Looking through crystals that contain tantalum for a suitable formation energy

Using VASP with PBE, the formation energy is calculated for one candidate at a time, to find which of 12 crystals that contain tantalum has a value of -0.15 eV/atom, within 0.03 eV/atom. Each candidate's mean atomic mass is known in advance and appears in the table below.

| candidate | structure | mean atomic mass (u) |
|---|---|---|
| ZrTa2CN2 | Cm | 82.19 |
| TaRuS4 | P2_1/c | 68.38 |
| NaLiTa2S6 | R3 | 58.42 |
| TaNb2VSi4 | Pmm2 | 66.26 |
| TiTaSi2Ge2 | F222 | 71.71 |
| HfTaNb2Si4 | Pmmm | 82.20 |
| TaRe | P4/nmm | 183.58 |
| TaV2Ga2 | P4/mbm | 84.46 |
| TaNb5C2N4 | C2/m | 60.46 |
| TaFe3 | Fm-3m | 87.12 |
| Ta3Al2W3 | R32 | 143.54 |
| Ta2V3Si3 | Ibam | 74.87 |

Earlier results for crystals that contain tantalum show that those with a higher mean atomic mass mostly also have a higher formation energy. This was used to guide the choice of candidates.

The first candidate is HfTaNb2Si4, and its formation energy comes out as -0.34 eV/atom.

Since the result is below the target, a crystal with a higher mean atomic mass is chosen next. This is TaFe3, whose mean atomic mass is 87.12 u, and it gives -0.11 eV/atom.

Since the result is above the target, a crystal with a lower mean atomic mass is chosen next. This is TaV2Ga2, whose mean atomic mass is 84.46 u, and it gives -0.18 eV/atom.

With this value inside the tolerance, this crystal is the one that was looked for.